The question addressed here was at which thickness of a film with (10-10) faces the band gap of LiIO3 (P6_3) would equal 3.229 eV to within 0.050 eV. It was answered with WC calculations in SIESTA. Before the properties were calculated, each structure had been relaxed at the PBEsol level. The grid of settings comprised 4.7, 9.4, 14 and 18.7 Å only.

The first run, at 4.7 Å, gave 4.152 eV. The starting run was made at the end of the available range, and its value was too high. Only settings on one side were left, and 9.4 Å was tried next. It gave 3.524 eV. Proceeding further in the same direction, to 14 Å, gave 3.225 eV. This was within the tolerance, and the search ended.